Finding the share of Rh replaced by Ru at which AlRh (CsCl type) reaches the wanted density

At which share of Rh replaced by Ru does the density of AlRh (CsCl type) come to 8.03 g/cm³, within 0.01 g/cm³? We answer this with PET-MAD-S 1.6 calculations in UPET. Only the settings 0, 25, 50, 75 and 100 % are available for runs.

The first result, at 0 %, is 8.14 g/cm³. Since the first run, at an extreme setting, came out too high, settings on only one side are left. Next: 50 %, giving 8.08 g/cm³. A straight line through the last two runs reaches the target at about 92 %. The nearest available setting, 100 %, gives 8.03 g/cm³. This is within tolerance of the target, so the search ends.